Using LDA in the unnamed code, the biaxial strain in the plane normal to [001] was adjusted from run to run to bring the pressure of MgS (rock salt) to -1.04 GPa, within 0.20 GPa. The available settings are limited to -3, -2.5, -2, -1.5, -1, -0.5, +0.5, +1, +1.5, +2, +2.5 and +3 %.

The search begins at +3 %, which yields -3.03 GPa.

The value so far is too low. Since stretching a crystal lowers the pressure in it, the next run used +1 %, which gave -1.15 GPa. As this is close enough to the target of -1.04 GPa, no further runs were needed.